### Selecting among crystals that contain potassium by band gap

Which of the 11 crystals that contain potassium has a band gap of 1.5 eV? A result within 0.2 eV is accepted, and the band gap is obtained for each candidate separately from MS2 calculations in GPAW 26.7.0. Before the values were computed, the structures were relaxed with PBEsol. For all candidates, the mean atomic mass is known in advance. The values are as follows.

| candidate | structure | mean atomic mass (u) |
|---|---|---|
| KNa2AlF6 | Fm-3m | 22.60 |
| KCl | rock salt | 37.27 |
| KNaLi2Te2 | Pmma | 55.19 |
| K3Sb | Fm-3m | 59.76 |
| KYS2 | R-3m | 48.03 |
| K4I3Cl | Pm-3m | 71.57 |
| K2TaNbO6 | Fm-3m | 44.80 |
| KAlF4 | Cmmm | 23.68 |
| KF | rock salt | 29.05 |
| KLaRu2O6 | P4/mmm | 47.61 |
| KNa2ScF6 | Fm-3m | 24.40 |

For crystals that contain potassium, earlier results indicate that the band gap is mostly smaller where the mean atomic mass is higher. This trend is used in choosing the next candidate. KNaLi2Te2 is calculated first. The result is 2.6 eV. A value above the target calls for a crystal with a higher mean atomic mass. The choice falls on K3Sb (59.76 u), which yields 1.4 eV. The search is concluded here, as this crystal gives the required value.